**BaZr2PbO6 (Pmm2): the biaxial strain in the (001) plane required for a given band gap**

The biaxial strain in the (001) plane at which the band gap of BaZr2PbO6 (Pmm2) reaches 3.60 eV, within 0.01 eV, was determined by calculations with PBEsol in VASP. The answer has to be looked for among -3, -2, -1 and 0 %, since runs are possible at these settings only.

A first run was made at −1 % and gave 3.46 eV. Too low a value was obtained, and one run does not show which way to go. A second run at 0 % gave 3.35 eV. The last two runs, joined by a straight line, reach the target at about −2.3 %. The run at −2 %, the nearest available setting, gave 3.58 eV. The direction was right but the step too short, so the search went on to −3 %, which gave 3.60 eV. That meets the target: at −3 %, a value of 3.60 eV was obtained, after four runs in total.